Finding the biaxial strain in the (100) plane at which BaCa2PbO (P4/mmm) reaches a target volume per atom

At which biaxial strain in the (100) plane does the volume per atom of BaCa2PbO (P4/mmm) reach 27.662 Å³, within 0.020 Å³? We answer this with PBE calculations in VASP 6.6.1. You can only run the calculation at the following settings: -0.5, 0, +0.5 and +1 %.

Our first run is at 0 %. The result is 27.348 Å³. At this point the result is too low, and stretching a crystal usually gives it more volume. The search therefore continues with +0.5 %, which yields 27.505 Å³. A linear estimate based on the last two runs points to about +1.00 %. We take the nearest available setting, +1 %, which gives 27.665 Å³. This is within the tolerance, so the search ends here.